**Density of Zr2HfTiSi4 (Pmm2) as a function of pressure**

Question: at which pressure does the density of Zr2HfTiSi4 (Pmm2) reach 6.27 g/cm³, within 0.03 g/cm³? We answer this with r2SCAN calculations in VASP 6.6.1. Runs can be done at 0, 3, 6 and 12 GPa and nowhere else. Any answer has to come from one of these settings.

The search begins at 6 GPa, with a result of 6.58 g/cm³.
The last result is too high. The relevant physics is that pressure raises the density. 3 GPa lies on the side this suggests. Its result is 6.43 g/cm³.
A straight line through the last two runs reaches the target at about -0.2 GPa. The nearest available setting is 0 GPa, which gives 6.27 g/cm³.
That is close enough to 6.27 g/cm³. We stop after three runs.